Our task is to find the biaxial strain in the (001) plane that brings the band gap of MgCd2Se2S (Imm2) to 2.31 eV, within 0.01 eV. Each trial is a calculation with GLLB-SC, run in GPAW 26.7.0. The atomic positions and cell shapes had already been relaxed with PBE. The present calculations start from those structures. Runs can only be made at -3.6, -2.4, -1.2 and 0 %.

A first calculation at 0 % gives 2.48 eV. The first setting tried was the outermost one available. The value it produced was too high. Only one direction is left open. The next run uses -2.4 % and returns 2.38 eV. Drawing a straight line through the last two results, we expect the target near -4.1 %. We run at -3.6 %, the closest setting available, and obtain 2.30 eV. The result lies within the tolerance, so no further runs are needed.